### Which of the crystals that contain silver has the minimum direct gap we need

To find a crystal with a minimum direct gap of 1.73 eV (within 0.09 eV) among 12 crystals that contain silver, I ran PBE calculations in VASP, one candidate after another. The table below lists each candidate together with its mean atomic mass, known beforehand.

\begin{tabular}{lrr}
\hline
candidate & structure & mean atomic mass (u) \\
\hline
NaAg4Cl5 & C2/m & 63.17 \\
ScAgS2 & R3m & 54.24 \\
Na4AgCl5 & Immm & 37.71 \\
MgAgAsS3 & Cc & 50.55 \\
CuAgS & Cmcm & 67.83 \\
K2AgSbS4 & Fddd & 54.51 \\
ZrAlAg2BO6 & R3m & 40.07 \\
CaAgOF & P4/nmm & 45.74 \\
Ag3Br2Cl & P-3m1 & 86.48 \\
Li3Ag2BrCl4 & R3m & 45.83 \\
Li7AgO4 & P-43m & 18.37 \\
LaHf2AgO6 & P4/mmm & 69.98 \\
\hline
\end{tabular}

Within crystals that contain silver, earlier results point to a smaller minimum direct gap for those with a higher mean atomic mass in most cases, so I used that as a guide.

I started with CuAgS, which came out at 0.30 eV.

With the result too low, I turned to Na4AgCl5, which has a lower mean atomic mass (37.71 u), and obtained 3.04 eV.

A linear estimate based on the last two runs points to a mean atomic mass of about 52.11 u, so I took MgAgAsS3, whose mean atomic mass of 50.55 u is the nearest remaining. It gave 2.14 eV.

Going by a straight line through the last two results, the target should lie at a mean atomic mass near 56.40 u. I chose K2AgSbS4 (54.51 u), the closest of those not yet tried, and got 1.74 eV.

This crystal fits the target, so no further candidates needed checking.